Searching crystals that contain boron for the desired effective electron mass

The aim here is to find which of 8 crystals that contain boron has an effective electron mass of 0.44 mₑ within 0.01 mₑ, calculating the effective electron mass with optB86b-vdW in VASP 6.6.1 for one candidate at a time. The crystal structures used here had been relaxed beforehand with rev-vdW-DF2.

The table below lists the minimum direct gap of each candidate, as known from earlier calculations.

```
candidate      minimum direct gap (eV)
B6AsN5 (R32)                       1.7
AlBN2 (Pmm2)                       2.8
AlB2N3 (Cm)                        3.0
AlBP2 (Pmm2)                       0.9
B6PN5 (R32)                        2.0
InB7N8 (Cmm2)                      2.7
AlBAs2 (Pmm2)                      0.8
B6SbN5 (R32)                       1.0
```

Since earlier results for crystals that contain boron mostly pair a larger minimum direct gap with a larger effective electron mass, candidates were chosen with this in mind. The first calculation, for InB7N8, gives an effective electron mass of 0.75 mₑ. The value is too high, which points to a crystal with a smaller minimum direct gap, and B6SbN5, whose minimum direct gap is 1.0 eV, yields 0.75 mₑ. To bring the value down, the search moves to a smaller minimum direct gap and takes AlBAs2 (0.8 eV), which gives 0.41 mₑ. A linear estimate from the two latest results places the target near a minimum direct gap of 0.8 eV, so AlBP2, whose minimum direct gap of 0.9 eV is the closest among those remaining, is next. It gives 0.44 mₑ. This is the crystal the search was looking for, so no further candidates were examined.